Dependence of the volume per atom of HfWO4 (Pc) on biaxial strain in the (001) plane

At which biaxial strain in the (001) plane does the volume per atom of HfWO4 (Pc) come to 11.257 Å³, within a tolerance of 0.008 Å³? This is established through calculations with PBE using VASP 6.6.1. The set of permitted settings comprises -0.5, 0, +0.5 and +1 % and nothing beyond these.

The first run, at 0 %, gives 11.143 Å³. The result so far is too low. The relation that stretching a crystal usually gives it more volume determines the side on which the search continues, and the calculation at +1 % yields 11.252 Å³. The target is thereby reached within the tolerance, and the search closes after two runs.